Among 12 films with (010) faces, we want one whose electron affinity comes to 4.25 eV, within 0.10 eV. The calculations use PBE in CP2K, one candidate at a time. Keep in mind that the structures were first relaxed with PBEsol, and only then were the values calculated with another method. Before we start, it helps to look at the band gap of each candidate. These values come from earlier calculations:

| candidate | crystal structure | film | band gap (eV) |
|---|---|---|---|
| Li2HfO3(010) | C2/c | 8.9 Å | 3.302 |
| AlGa3As2P2(010) | Cm | 5.9 Å | 0.307 |
| Mg2SnO4(010) | Pbam | 9.8 Å | 2.967 |
| ScIn2Cu3O6(010) | C2/m | 14.8 Å | 0.612 |
| Al5As3P2(010) | Cm | 5.9 Å | 0.295 |
| Al2In3SbAs4(010) | Cm | 8.5 Å | 1.062 |
| HfTiO4(010) | P2_12_12 | 5.1 Å | 3.016 |
| Ga2AsN(010) | Cm | 10.7 Å | 1.330 |
| Si2Ge2Br(010) | – | 13 Å, H-capped, Br at the surface | 0.334 |
| Ta2O5(010) | Pmmn | 19.5 Å | 0.976 |
| Ca2SnO4(010) | Pbam | 14.5 Å | 2.753 |
| Sc2TiSiO7(010) | Cm | 8.7 Å | 3.889 |

Earlier results tell us something useful about films with (010) faces: when the band gap is larger, the electron affinity is mostly smaller. This guides which candidate we pick. We begin with Ga2AsN(010), and the result is 3.92 eV. To bring the value up, we go to a crystal with a smaller band gap: Ta2O5(010), at 0.976 eV. This gives 4.59 eV. The linear estimate from the last two results is a band gap of about 1.156 eV. Among those left, Al2In3SbAs4(010) is nearest at 1.062 eV, and its result is 3.98 eV. Here the search comes to an end without a hit. To see why, look at the range: based on what we have computed and the rule behind the search, the band gap should sit between 0.976 eV and 1.062 eV. Every candidate still left lies outside it. Of the crystals we did compute, Al2In3SbAs4(010) came closest, with 3.98 eV.